Objective: find the pressure at which the lattice parameter c of Ba3P (P6_3/mcm) reaches 7.836 Å, within 0.050 Å. Method: r2SCAN calculations in the unnamed plane-wave code. The accessible settings are limited to 0, 2, 4 and 6 GPa.

Starting at 0 GPa, the calculation gives 8.096 Å.

Value so far: too high. Known behaviour: pressure usually shortens the lattice parameters. Next setting: 2 GPa, result 7.812 Å.

This satisfies the tolerance, so no further runs are needed. Total: two runs.

For reference, interpolating between runs gives about 1.83 GPa for exactly 7.836 Å.